Finding the pressure that gives InCuSn (P4mm) the density I want

The aim is to locate the pressure for which the density of InCuSn (P4mm) comes to 8.36 g/cm³ within 0.02 g/cm³, using PBEsol in GPAW. Runs are only possible at 0, 1, 2 and 4 GPa, so the answer has to come from one of those settings.

Starting at 0 GPa, the calculation yields 8.12 g/cm³.

At this point the result is too low. We know that pressure raises the density, so the search moves to 2 GPa, and that run gives 8.35 g/cm³.

This is close enough to the target of 8.36 g/cm³, and the search ends after two runs.